## Searching films with (010) faces that contain molybdenum for a target work function

Among 13 films with (010) faces that contain molybdenum, one with a work function of 4.878 eV, within 0.050 eV, was searched for by calculating candidates one by one with PBEsol in the unnamed code. Values of the mean nearest-neighbour distance from earlier calculations are available for all candidates and are collected in the table below.

<table>
<tr><th>candidate</th><th>crystal structure</th><th>film</th><th>mean nearest-neighbour distance (Å)</th></tr>
<tr><td>TiMo(010)</td><td>–</td><td>12 Å, Ti at the surface</td><td>2.6683</td></tr>
<tr><td>Ti3Ta2Mo5(010)</td><td>–</td><td>12 Å, Ta at the surface</td><td>2.6799</td></tr>
<tr><td>AgMo(010)</td><td>P2_1/m</td><td>12.3 Å</td><td>2.5391</td></tr>
<tr><td>TaWMo3(010)</td><td>Cm</td><td>6.7 Å</td><td>2.6656</td></tr>
<tr><td>WMo4C5(010)</td><td>–</td><td>14 Å, Mo at the surface</td><td>2.1410</td></tr>
<tr><td>WMo2(010)</td><td>C2/m</td><td>4.4 Å</td><td>2.5498</td></tr>
<tr><td>Mn2CrMoAs4(010)</td><td>–</td><td>12 Å, Mo at the surface</td><td>2.3674</td></tr>
<tr><td>TaMo3N4(010)</td><td>C2/m</td><td>4.3 Å</td><td>2.0786</td></tr>
<tr><td>W3Mo(010)</td><td>Cmmm</td><td>4.5 Å</td><td>2.5826</td></tr>
<tr><td>TaV2MoC4(010)</td><td>C2/m</td><td>7.5 Å</td><td>2.0463</td></tr>
<tr><td>WMo(010)</td><td>Cmmm</td><td>6.7 Å</td><td>2.6622</td></tr>
<tr><td>Ti3Al2Mo5(010)</td><td>–</td><td>12 Å, Al at the surface</td><td>2.6394</td></tr>
<tr><td>Ta2WMoN4(010)</td><td>Cm</td><td>4.6 Å</td><td>1.9860</td></tr>
</table>

Earlier results for films with (010) faces that contain molybdenum show that those with a larger mean nearest-neighbour distance mostly have a larger work function, and this trend guided the choice of candidates.

We began with WMo4C5(010), whose work function comes out as 4.312 eV.

With the value below the target, we turned to AgMo(010), whose mean nearest-neighbour distance is larger at 2.5391 Å, giving 4.605 eV.

Being too low, the value calls for a larger mean nearest-neighbour distance. For Ti3Ta2Mo5(010), with 2.6799 Å, the result is 4.834 eV.

With this result within the tolerance, the crystal meets the target of 4.878 eV, and no further candidates were examined.